## Finding the share of Ge replaced by Si that gives ZrCo6Ge6 (P6/mmm) the wanted density

The density of ZrCo6Ge6 (P6/mmm) depends on the share of Ge replaced by Si. Target: 6.862 g/cm³, tolerance 0.100 g/cm³. Each run is an LDA calculation in Quantum ESPRESSO 7.5. The calculations cover 0, 33.3, 66.7, 83.3 and 100 %. No other settings are available.

We begin at 66.7 % and get 7.635 g/cm³.

Too high, and one point cannot show the trend. Second run at 83.3 %: 7.254 g/cm³.

Still short of the target. We continue in the same direction to 100 % and get 6.853 g/cm³.

That meets the target of 6.862 g/cm³ within the tolerance. No further runs are needed.